# Tuning the volume per atom of LiInAg2 (Heusler) by strain along [111] under uniaxial stress

This search determines the strain along [111] under uniaxial stress that brings the volume per atom of LiInAg2 (Heusler) to 17.631 Å³, within 0.020 Å³. Calculations use r2SCAN and are performed in VASP 6.6.1. Runs are available only at the following settings: -1, 0, +1 and +2 %.

The first run is made at 0 % and gives 17.730 Å³.

Because stretching a crystal usually gives it more volume, and the value obtained so far is too high, the search moves to -1 %. This run gives 17.633 Å³. This meets the target within the tolerance, which concludes the search.